The aim of this part is to find the biaxial strain in the (0001) plane at which the band gap of Mg2PBr (P3m1) reaches 2.310 eV, to within 0.020 eV, using HSE06@PBE calculations in GPAW 26.7.0. For the structures, I used geometries that had been relaxed earlier with PBE. Only the settings -3.6, -2.4, -1.2 and 0 % were available for the runs.

I started with a run at 0 %, which gives 2.618 eV. Run one used an end setting and came out too high. That leaves settings on one side only. Next is −2.4 %, which gives 2.442 eV. The last two runs give a straight line that meets the target at roughly −4.2 %, and the run at the closest available setting, −3.6 %, gives 2.310 eV. This meets the target of 2.310 eV within the tolerance, which brought the search to an end.